The aim is to find the biaxial strain in the (001) plane that gives SiC7 (P-43m) a minimum optical phonon frequency of 526.9 cm⁻¹, to within 0.4 cm⁻¹. Runs with PBE in ABINIT 10.8.3 settle the question. Runs are available only at the following settings: 0, +0.8, +1.6 and +2.4 %.

A first run at +1.6 % yields 521.3 cm⁻¹. The result falls short of the target. A second run at 0 % is needed to see which way to go, and it gives 526.8 cm⁻¹. This result is close enough to the target of 526.9 cm⁻¹, and the search stops after two runs.